### The effective electron mass across crystals of three elements and the search for a target value

Among 10 crystals of three elements, we look for an effective electron mass of 0.49 mₑ, allowing a tolerance of 0.04 mₑ. The effective electron mass is computed with r2SCAN+rVV10 in the unnamed code, one candidate at a time.

Earlier calculations provide the band gap for every candidate. These values are collected below.

<table>
<tr><th>candidate</th><th>band gap (eV)</th></tr>
<tr><td>ScIn3C3 (P6_3/mmc)</td><td>0.627</td></tr>
<tr><td>ZnSn3O4 (Amm2)</td><td>0.907</td></tr>
<tr><td>ZnCd2O3 (Cmc2_1)</td><td>0.299</td></tr>
<tr><td>InPO4 (I4_1/amd)</td><td>4.042</td></tr>
<tr><td>ThPbBr6 (P-31c)</td><td>3.524</td></tr>
<tr><td>Zn3Sn5O8 (P4mm)</td><td>1.287</td></tr>
<tr><td>ZrSi3S8 (P-3m1)</td><td>0.520</td></tr>
<tr><td>Mg3Sn5O8 (P4mm)</td><td>1.252</td></tr>
<tr><td>GeSnS3 (P2_1/c)</td><td>1.626</td></tr>
<tr><td>MgSn3O4 (Amm2)</td><td>1.095</td></tr>
</table>

For crystals of three elements, earlier results indicate that the effective electron mass is mostly larger when the band gap is larger. The search makes use of this.

1. For ScIn3C3, the first candidate, the effective electron mass comes out as 0.11 mₑ.
2. Since the result is too low, the next candidate should have a larger band gap. We choose GeSnS3, with 1.626 eV, and obtain 1.05 mₑ.
3. The last two results define a straight line that reaches the target at a band gap of about 1.031 eV. The nearest candidate still available is MgSn3O4, with 1.095 eV, and its result is 0.31 mₑ.
4. From the last two results, a linear estimate suggests a band gap of about 1.224 eV. We therefore calculate Mg3Sn5O8, whose band gap of 1.252 eV is the closest left, and obtain 0.58 mₑ.

For the wanted crystal, the guiding rule and the computed results point to a band gap in the range from 1.095 eV to 1.252 eV. None of the candidates not yet tried lies within that range, and so the search stops after the four runs. The nearest value we obtained was 0.58 mₑ, for Mg3Sn5O8.